For Si5Ge6Sn (P-4m2), the shear strain between [110] and [001] is to be found at which the band gap equals 0.27 eV to within 0.01 eV. The question is answered by calculations with PBE, using GPAW. No settings other than 0, +1.12, +2.25 and +3.38 % were considered in the calculations.

The value obtained in the first run, at 0 %, is 0.32 eV. The extreme setting used first gave too high a value. Consequently, only the settings on one side were left to be tried, and the run with +1.12 % followed, yielding 0.31 eV. Continuing in the same direction, a run at +2.25 % is made, as the last step fell short. It yields 0.27 eV. The target 0.27 eV is thereby reached within the tolerance, and no further runs were made.